This section determines the biaxial strain in the (11-20) plane at which ZnGeO3 (R-3) attains a band gap of 2.50 eV, within 0.02 eV, using WC calculations carried out in Quantum ESPRESSO. The crystal structures had been relaxed beforehand with r2SCAN. Calculations are available at -1.5, 0, +1.5 and +3 % and at no other settings.

We begin at 0 %, where the calculation yields 2.41 eV. Too low as it stands, the result leaves open which direction to take, so a second calculation follows at -1.5 %. It yields 2.50 eV. The target of 2.50 eV is thereby met within the tolerance, after two runs in all.